We seek the strain along [0001] under uniaxial stress at which Cd5Te2SeS2 (R3m) has a minimum optical phonon frequency of 15 cm⁻¹, to within 1 cm⁻¹. The minimum optical phonon frequency is calculated with PET-MAD-S 1.6 using UPET. Consider only -2.25, -1.5, -0.75 and 0 %, since runs at any other setting are not possible here.

A first calculation at 0 % gives 23 cm⁻¹. The first value is too high, and it was obtained at an end of the range. Only one direction is left. Setting -1.5 % gives 19 cm⁻¹. Right direction, too small a step. At -2.25 % the calculation gives 15 cm⁻¹. This lies within the tolerance, and the search ends.